Calculations with HSE12+SOC in the unnamed code are used to establish the biaxial strain in the (100) plane that gives Cu2HgGeS4 (I-42m) a volume per atom of 19.92 Å³, to within 0.03 Å³. Calculations are available only at the settings -2, -1, 0, +1 and +2 %.

The search is begun at 0 %, where 20.07 Å³ is found. A value that is too high has been obtained up to this point. Given that stretching a crystal usually gives it more volume, the next run is made at -2 %. The result is 19.75 Å³. A straight line through the last two runs reaches the target at about -0.9 %. The nearest available setting, -1 %, gives 19.91 Å³. The tolerance is met, and no further runs are needed. In all, three runs were made.